# Target band gap for Cs2Pb2I3Br3 (Pmmm): search over the pressure

The question is at which pressure the band gap of Cs2Pb2I3Br3 (Pmmm) reaches 0.941 eV, within 0.020 eV. It is answered by PBEsol calculations in the unnamed code. The runs are restricted to 0, 0.5, 1 and 2 GPa.

A first run at 2 GPa gives 0.767 eV.

Too low a value was returned by the first run, made at an extreme setting. This left settings on a single side, of which 1 GPa was taken next. It gave 0.931 eV.

With this, the target of 0.941 eV is met within the tolerance, and the search is ended.